The target is a volume per atom of 14.591 Å³ for TiSi2O6 (C2), within 0.020 Å³. The setting to vary is biaxial strain in the (100) plane. Each run uses rigid-ion Morse in LAMMPS. The settings at which a calculation may be performed are restricted to -1, -0.5, 0, +0.5 and +1 %.

At 0 %, the first run yields 14.359 Å³. So far the result was too low. It is known that stretching a crystal usually gives it more volume. That pointed to +0.5 % as the next setting. The run gave 14.480 Å³. A straight line through the last two runs reaches the target at about +0.96 %. The nearest available setting is +1 %. It gives 14.602 Å³. The value is close enough to the target. No further runs are needed.